## Target electron affinity within films that contain gallium

Using PBE in VASP 6.6.1, candidates from 11 films that contain gallium are calculated in turn to find an electron affinity of 4.6 eV, within 0.1 eV. Earlier calculations give the band gap of every candidate:

<table>
<tr><th>candidate</th><th>crystal structure</th><th>film</th><th>band gap (eV)</th></tr>
<tr><td>Al3Ga2Sb3As2(010)</td><td>Cm</td><td>4.3 Å</td><td>1.5</td></tr>
<tr><td>AlGa2P3(11-20)</td><td>P3m1</td><td>7.8 Å</td><td>1.3</td></tr>
<tr><td>LiGaSe2(11-20)</td><td>R3m</td><td>10.1 Å</td><td>1.0</td></tr>
<tr><td>Ga2In3As3P2(11-20)</td><td>R3m</td><td>8.4 Å</td><td>1.1</td></tr>
<tr><td>Sc2Al5Ga3N10(11-20)</td><td>–</td><td>8 Å, Sc at the surface</td><td>2.2</td></tr>
<tr><td>MgAlGaO4(11-20)</td><td>R3m</td><td>4.8 Å</td><td>2.7</td></tr>
<tr><td>Ga3SbP2(010)</td><td>Imm2</td><td>18.2 Å</td><td>0.5</td></tr>
<tr><td>Ga5SbAs2P2(11-20)</td><td>R3m</td><td>4.1 Å</td><td>1.5</td></tr>
<tr><td>CaGa2P2(11-20)</td><td>P6_3/mmc</td><td>3.9 Å</td><td>0.7</td></tr>
<tr><td>AlGaCu2O4(010)</td><td>C2/m</td><td>7.4 Å</td><td>0.8</td></tr>
<tr><td>Al2GaIn2As5(010)</td><td>Cm</td><td>6.3 Å</td><td>0.5</td></tr>
</table>

Earlier results for films that contain gallium show that those with a larger band gap mostly have a smaller electron affinity. This guides the choice.

1. The first candidate is Ga2In3As3P2(11-20). Its electron affinity comes out as 4.0 eV.
2. Since the value is too low, Al2GaIn2As5(010) is tried next for its smaller band gap of 0.5 eV. It gives 4.6 eV.

That matches the target of 4.6 eV within the tolerance. Search done after two runs.